Using PET-OMat-S+D3(BJ) in UPET, we searched for the biaxial strain in the (11-20) plane at which Tl8Te2SeC4S (R3m) has a density of 8.569 g/cm³, within 0.020 g/cm³. Only -2, -1, 0, +1 and +2 % are available as settings for the runs.

The first run, at 0 %, gives 8.454 g/cm³. The current result is too low. Because stretching a crystal usually lowers its density, the search moved to -2 %, which gave 8.678 g/cm³. A straight line through the last two runs points to about -1.0 %. The run at -1 %, the nearest setting, gives 8.565 g/cm³. This lies within the tolerance, which ends the search after three runs.

The table summarizes the runs described above in chronological order.

```json
[
  {"strain (%)": 0, "density (g/cm³)": 8.454},
  {"strain (%)": -2, "density (g/cm³)": 8.678},
  {"strain (%)": -1, "density (g/cm³)": 8.565}
]
```